Calculations with PW91 in SIESTA were used to find the biaxial strain in the (001) plane at which CoSi2 (fluorite) attains a mean nearest-neighbour distance of 2.344 Å, within 0.001 Å. No settings other than -2, -1, 0, +1 and +2 % can be used in the calculations.

The search was begun at 0 %, where 2.329 Å was obtained. Because stretching a crystal usually moves its atoms apart, a value that is too low indicates on which side the next setting should lie. Accordingly, +2 % was tried, with a result of 2.344 Å. With this, the target was reached to within the tolerance after two runs in total.